**Finding the share of Nb replaced by W that gives NbC (rock salt) a chosen bulk modulus**

Calculations with PBEsol in VASP 6.6.1 are used to find the share of Nb replaced by W at which the bulk modulus of NbC (rock salt) comes to 349.13 GPa, within 4.00 GPa. Calculations can be run only at the settings 0, 25, 50, 75 and 100 %, so the answer has to be taken from among these values.

The search starts at 25 %, with a result of 338.36 GPa. The value is below the target, and a single run does not show which way to go. A second run at 0 % gives 322.16 GPa. Following a straight line through the last two runs, the target lies near 42 %. The next run uses 50 %, the nearest setting, and gives 356.01 GPa. Between 25 % and 50 %, two neighbouring settings, the result passes the target of 349.13 GPa, yet neither run lands within the tolerance. The best available setting is 50 %, which gives 356.01 GPa. Joining the two results with a straight line suggests about 40 %.

Below, the same runs are summarized in a single table, ordered as they were carried out.

```
share replaced (%),bulk modulus (GPa)
25,338.36
0,322.16
50,356.01
```